For Al3GaB2P6 (Cm), I searched for the biaxial strain in the (100) plane that gives a volume per atom of 16.224 Å³, within 0.050 Å³. The runs used PET-MAD-S 1.6 in UPET. The runs are limited to -4.5, -3, -1.5 and 0 %.

At 0 %, the first result is 17.302 Å³.

Right now the value is too high. Since stretching a crystal usually gives it more volume, I moved to −3 %. The value there is 16.569 Å³.

Drawing a straight line through the last two points puts the target near −4.4 %. The nearest setting I can use is −4.5 %. It gives 16.210 Å³.

This one is within the tolerance. The search is finished.